The task is to find, among 12 crystals that contain zinc, one with an effective hole mass of 1.118 mₑ to within 0.050 mₑ. I run PBEsol+U in VASP for one candidate after another. For the structures, I used the result of a relaxation with PBEsol done before these runs.

Earlier calculations provide the minimum direct gap for all candidates, as follows.

| candidate | structure | minimum direct gap (eV) |
|---|---|---|
| MgZnHgTe3 | Imm2 | 0.735 |
| Zn4Te2SeS | Amm2 | 0.848 |
| Zn5Te3Se2 | R3m | 0.849 |
| MgZn2CdS4 | P3m1 | 1.764 |
| Sc3Zn2AlO8 | R-3m | 3.438 |
| Zn2Sn2AsP3 | C2 | 0.743 |
| TiZnO3 | Imma | 2.532 |
| Zn5Te4Se | I-4 | 1.403 |
| Zn2AlIn3O8 | R-3m | 1.718 |
| Zn2AlGa3O8 | R-3m | 3.080 |
| ZnCd3SeS3 | R3m | 1.114 |
| Mg3Zn2CdSe3S3 | P31m | 1.923 |

The choice follows what earlier results show for crystals that contain zinc, namely that the effective hole mass tends to rise with the minimum direct gap. The first candidate is Zn4Te2SeS, with an effective hole mass of 0.248 mₑ. The result is below the target. Next is Mg3Zn2CdSe3S3, with a larger minimum direct gap of 1.923 eV, which gives 0.365 mₑ. Below the target. A crystal with a larger minimum direct gap comes next, Zn2AlGa3O8 with 3.080 eV, giving 2.101 mₑ. A linear estimate from the last two results gives a minimum direct gap of roughly 2.425 eV. The closest remaining candidate is TiZnO3 (2.532 eV), which yields 1.130 mₑ. With this crystal the search is complete after four runs.